Searching over the biaxial strain in the (11-20) plane for a wanted density of ScInCdO4 (R3m)

The task is to find the biaxial strain in the (11-20) plane at which ScInCdO4 (R3m) has a density of 5.84 g/cm³. A deviation of 0.01 g/cm³ is allowed. Each run uses PBEsol in VASP 6.6.1. Only a fixed set of settings is available. These are -3, -2, -1 and 0 %.

The first run is at 0 %. It gives 5.80 g/cm³. The result so far is too low. We know that stretching a crystal usually lowers its density. So the next run uses -2 %. It gives 5.89 g/cm³. By a straight line through the last two points, the target lies at about -0.9 %. We run at -1 %, the nearest setting. This gives 5.85 g/cm³. The run at -1 % gives 5.85 g/cm³. That is close enough to 5.84 g/cm³. We needed three runs in total.